The search covers 15 crystals of space group Pm that contain nitrogen. The target is a band gap of 1.51 eV with a tolerance of 0.10 eV, and each candidate is calculated singly with LDA in Quantum ESPRESSO 7.5. The crystal structures were relaxed beforehand with PBEsol. For each candidate the mean atomic mass is known in advance, as listed below.

| candidate | mean atomic mass (u) |
|---|---|
| Si5GeN8 | 23 |
| Si5PbN8 | 33 |
| BaPbC2S2N2Cl2 | 53 |
| AlIn2BN4 | 40 |
| Zr4HfTiN6 | 56 |
| GaIn3As2N2 | 74 |
| Zr3Si2GeN8 | 37 |
| YAlIn2N4 | 50 |
| HfSi4GeN8 | 34 |
| Cs2PNO6 | 41 |
| Si2GeSn3N8 | 43 |
| ScAlIn2N4 | 45 |
| Si4GePbN8 | 36 |
| AlGaIn2N4 | 48 |
| ZrSi4GeN8 | 28 |

In crystals of space group Pm that contain nitrogen, the band gap and the mean atomic mass have mostly varied in opposite directions in earlier results. The search relies on this tendency when choosing candidates. The search starts with Si2GeSn3N8, which gives 1.23 eV. The target lies above this value. The next crystal should have a lower mean atomic mass, and AlIn2BN4, at 40 u, is chosen. Its result is 0.62 eV. The rule of thumb fails for AlIn2BN4, whose result lies further from the target. Other factors besides the mean atomic mass must play a role. The search proceeds. Since the result is too low, a candidate with a lower mean atomic mass is chosen. Si5PbN8 has a mean atomic mass of 33 u and gives 1.55 eV. This is the crystal that was looked for. No further candidate needs to be examined.